Here is the question. At which biaxial strain in the (0001) plane does the density of MgZn5O6 (P3m1) reach 5.05 g/cm³, within 0.01 g/cm³? We answer it with PET-OMat-S calculations in UPET 0.3.1. There are runs at -1, 0, +1 and +2 %. Those are the only settings we can use.

We start at 0 %. The result is 5.00 g/cm³.

The value came out too low. What we know is that stretching a crystal usually lowers its density. So -1 % is the sensible next step. It gives 5.05 g/cm³.

This is close enough to 5.05 g/cm³. We are done, after two runs.